# Screening crystals that contain germanium by maximum zone-centre phonon frequency without LO shift

Question: which of these 10 crystals that contain germanium reaches a maximum zone-centre phonon frequency without LO shift of 754.8 cm⁻¹, within 20.0 cm⁻¹? We answer it with PET-OMat-S in UPET 0.3.1, one candidate per run. Earlier calculations provide one more number per candidate, the volume per atom. See the table.

\begin{tabular}{lrr}
\hline
candidate & structure & volume per atom (Å³) \\
\hline
ScCrGe2 & Cmcm & 18.13 \\
Si2GeSnC2 & P3m1 & 15.77 \\
TaGe & zinc blende & 24.94 \\
Hf4Pt7Ge6 & Im-3m & 17.05 \\
Mo3GeSnC3 & P3m1 & 15.72 \\
Ge11Pb5 & P3m1 & 29.85 \\
FeCo3Ni3Ge & P4mm & 11.15 \\
HfSi3Ge2C2 & Amm2 & 16.71 \\
Ge6SnPb & P3m1 & 27.34 \\
Zn2GeSnAs4 & I-4 & 24.94 \\
\hline
\end{tabular}

Earlier results for crystals that contain germanium show a pattern. Those with a larger volume per atom mostly have a lower maximum zone-centre phonon frequency without LO shift. This guides our choice.

Candidate 1 is Ge11Pb5. We get a maximum zone-centre phonon frequency without LO shift of 228.8 cm⁻¹.

This falls short. We try Si2GeSnC2, with a smaller volume per atom of 15.77 Å³. It gives 764.0 cm⁻¹.

This matches the target of 754.8 cm⁻¹. The search ends here.